Finding a target volume per atom among crystals that contain indium

Search among 16 crystals that contain indium for a volume per atom of 29.89 Å³, tolerance 0.60 Å³. Each candidate run separately with PBE in VASP 6.6.1. Mean atomic mass is already known for every candidate. Listed below.

```
candidate       structure  mean atomic mass (u)
In7AsP6              Imm2                  76.0
In2CuSbS2           I-4m2                  79.8
Sm4InFe             F-43m                 128.7
GaIn5AsN5              Cm                  65.7
AlIn3              I4/mmm                  92.9
Ga3In3Sb4AsP           Cm                  95.5
Ga3In2As3P2          Imm2                  72.6
Ga4In4As3P5            P1                  69.9
GaInAsP             P-4m2                  72.6
InN           zinc blende                  64.4
ScInN2             Pna2_1                  46.9
AlIn2Cu3O6           C2/m                  45.3
Li2MgIn           Heusler                  38.3
LiInTl2Cl6          P-3m1                  74.3
ScInN2             P4/nmm                  46.9
In6SbN5                Cm                  73.4
```

We pick using a trend seen before in crystals that contain indium. Those with a higher mean atomic mass mostly have a larger volume per atom. The trend is not assumed beyond crystals that contain indium.

1. Started with LiInTl2Cl6. Got 28.82 Å³.
2. Under target, so higher mean atomic mass next. Candidate In2CuSbS2, mean atomic mass 79.8 u. Result: 26.30 Å³.
3. In2CuSbS2 moved away from the target, against the rule of thumb. So mean atomic mass is not all that counts. Search continues. Under target, so higher mean atomic mass next. Candidate AlIn3, mean atomic mass 92.9 u. Result: 25.01 Å³.
4. Result for AlIn3 went the wrong way. Mean atomic mass alone does not decide it. Continuing. Under target, so higher mean atomic mass next. Candidate Ga3In3Sb4AsP, mean atomic mass 95.5 u. Result: 30.25 Å³.

So this crystal meets the target of 29.89 Å³. Search finished after four runs.